Which of 8 crystals that contain bromine has a minimum direct gap of 1.42 eV, within 0.20 eV? To answer this, we calculated the minimum direct gap of the candidates one at a time, with HSE06 in PySCF 2.15.1. Before these calculations, the crystal structures had been relaxed with r2SCAN. The mean atomic mass of every candidate is already known and is listed in the table below.

| candidate | mean atomic mass (u) |
|---|---|
| RbBr (rock salt) | 83 |
| CsBrO3 (R3m) | 52 |
| CsGeBr3 (cubic perovskite) | 89 |
| Ag3SBr (R3) | 87 |
| LiBrO3 (R3m) | 27 |
| Ag3SBr (R32) | 87 |
| KBr (rock salt) | 60 |
| CsCaBr3 (cubic perovskite) | 83 |

For crystals that contain bromine, previous results indicate that the minimum direct gap tends to be smaller where the mean atomic mass is higher, and the choice of the next candidate followed this trend.

1. Our starting point was LiBrO3, for which the calculation gave 5.34 eV.
2. With the value above the target, we moved to KBr, whose mean atomic mass of 60 u is higher, and found 5.46 eV.
3. The result for KBr moved away from the target, contrary to the rule of thumb, so the mean atomic mass is evidently not all that counts. We continued the search from there. With the value above the target, we moved to Ag3SBr (R3), whose mean atomic mass of 87 u is higher, and found 1.72 eV.
4. A linear estimate from the latest two points places the target at a mean atomic mass of about 89 u, and CsGeBr3, whose mean atomic mass of 89 u is closest among those left, gave 1.33 eV.

That matches the target of 1.42 eV, and the search was complete.